### Finding the biaxial strain in the (001) plane that gives FePt3 (P4/mmm) its target volume per atom

This part of the work searches over biaxial strain in the (001) plane for FePt3 (P4/mmm) until its volume per atom matches 15.146 Å³ to within 0.020 Å³, using PBE calculations in VASP. Only 0, +1.2, +2.4 and +3.6 % are open to us as settings for the runs.

Starting from +3.6 %, we get 15.252 Å³. Our current value is too high, and stretching a crystal usually gives it more volume. That tells us which side to search, so the next setting was +2.4 %, giving 15.139 Å³. This is close enough to the target of 15.146 Å³, and we stop after two runs. By interpolation between the runs, exactly 15.146 Å³ lies at about +2.47 %.